Find which of 11 crystals of three elements has a maximum atomic spin moment within 0.1 μB of 1.6 μB. Each candidate is calculated in turn, using r2SCAN+rVV10 in VASP. All structures were first relaxed using PBE+D3(BJ).

The following table lists the density of states near the Fermi level for each candidate, taken from earlier calculations.

\begin{tabular}{lrr}
\hline
candidate & structure & DOS within 0.2 eV of the Fermi level (states/eV per atom) \\
\hline
FeSbS4 & P3m1 & 0.9 \\
VSeS & P-6m2 & 0.2 \\
HfVS4 & P2/m & 0.3 \\
Hf2VS6 & C2/m & 0.3 \\
TiVS4 & P-3m1 & 0.2 \\
ZrVO4 & P-3m1 & 0.4 \\
VGaTe4 & P-6m2 & 0.6 \\
LiTi3O6 & P-3m1 & 0.5 \\
VWS4 & P-6m2 & 0.1 \\
VSnSe4 & P2/m & 0.5 \\
VAsBr & P3m1 & 0.5 \\
\hline
\end{tabular}

For crystals of three elements, earlier results show the maximum atomic spin moment is mostly larger where the density of states near the Fermi level is higher. That points the way.

The calculation for VSnSe4, taken first, gives 1.4 μB. Since the value falls short of the target, we choose a higher density of states near the Fermi level: VGaTe4 (0.6 states/eV per atom), which gives 1.5 μB. We have found the crystal matching 1.6 μB, after two runs.